Goal: a lattice parameter c of 49.76 Å for Si2Ge2Sn (R3m), within 0.04 Å, by varying the pressure. All runs use PBEsol in VASP. Calculations can be run at 0, 1, 2 and 4 GPa and at no other settings.

At 4 GPa, the first calculation gives 49.19 Å. So far the value is too low. Given that pressure usually shortens the lattice parameters, 1 GPa is run next and produces 49.77 Å. That is close enough to 49.76 Å, and no further runs are made.